## Reaching a target electron affinity in CsCl (CsCl type) by adjusting the thickness of a film with (110) faces

We want to find the thickness of a film with (110) faces at which CsCl (CsCl type) has an electron affinity of 1.136 eV, give or take 0.006 eV. To find it, we run LDA calculations in VASP. The available settings are limited to 8.4, 11.2, 14 and 16.8 Å.

Our first try is at 8.4 Å, which gives 1.225 eV.

The first run already used a setting at one end of the range, and its result came out too high. That leaves only the settings on one side, so the next run uses 14 Å, which gives 1.119 eV.

The results at 8.4 Å and 14 Å enclose the target, so 11.2 Å comes next. It yields 1.133 eV.

The result is close enough to the target, so we are done after three runs.